NaBi (P4/mmm): adjusting thickness of a film with (110) faces to reach a wanted mean nearest-neighbour distance

The aim here is a mean nearest-neighbour distance of 3.2632 Å for NaBi (P4/mmm), accurate to 0.0040 Å, and the setting to vary is the thickness of a film with (110) faces. All runs use r2SCAN in GPAW 26.7.0. It is worth stating the constraint explicitly: the only settings available for runs are 4.8, 9.6, 14.4 and 19.2 Å.

A first run at 4.8 Å yields 3.2140 Å.
The first run used a setting at one end of the available range, and its value came out too low. Only settings on one side remain, so the next run uses 9.6 Å. It gives 3.2627 Å.
That lies within the tolerance of the target, so the search ends here.